Calculations with PBEsol in SIESTA 5.4.2 are used to identify, among 9 crystals of space group I-4, a crystal with a minimum direct gap of 1.500 eV, within 0.040 eV. Candidates are taken one at a time. The candidates and their formation energies, taken from earlier calculations, are as follows.

\begin{tabular}{lr}
\hline
candidate & formation energy (eV/atom) \\
\hline
Al4SeC2S & -0.4936 \\
GaCuSiSe4 & -0.4162 \\
HfSi5N8 & -1.3055 \\
AlGaHgTe4 & -0.3469 \\
SiSnPb2P4 & 0.0832 \\
GaInCu2S4 & -0.6148 \\
Ga2HgTe4 & -0.3065 \\
AlGaHgSe4 & -0.6202 \\
GaAuSiSe4 & -0.3205 \\
\hline
\end{tabular}

Previous results for crystals of space group I-4 show formation energy and minimum direct gap varying in opposite directions in most cases, those with a higher formation energy having a smaller minimum direct gap. This was used to direct the search.

For the first candidate, Al4SeC2S, the minimum direct gap comes out as 1.354 eV. Since the result is too low, GaInCu2S4 is chosen next for its lower formation energy of −0.6148 eV/atom. Its calculated value is 0.601 eV. Contrary to the rule of thumb, GaInCu2S4 gives a value further from the target. The formation energy is therefore not the sole factor, and the search goes on. To raise the result, a candidate with a lower formation energy is selected: HfSi5N8 (−1.3055 eV/atom), giving 3.360 eV. The value exceeds the target. The next candidate therefore has a higher formation energy: AlGaHgSe4, at −0.6202 eV/atom, which gives 1.513 eV. As the result lies within the tolerance, the search ended with this crystal.